Finding the biaxial strain in the (001) plane that gives TiCo (CsCl type) a target mean nearest-neighbour distance

The task is to find the biaxial strain in the (001) plane at which TiCo (CsCl type) has a mean nearest-neighbour distance of 2.5698 Å, to within 0.0008 Å. The calculations use PET-OMat-S in UPET 0.3.1. Only -4.5, -3, -1.5 and 0 % can be chosen as settings for a run.

The first run, at 0 %, gives 2.5827 Å. At this point the value is too high. Recall that stretching a crystal usually moves its atoms apart. Following this, we move to -1.5 %, which gives 2.5715 Å. Right direction, not yet far enough. Going on to -3 % gives 2.5675 Å. Between -3 % and -1.5 % there is no further setting to try, and neither of them comes within the tolerance of the target, even though 2.5698 Å lies between their results. The closer one is -1.5 %, giving 2.5715 Å. Drawing a straight line between the two results, the target is reached at about -2.1 %.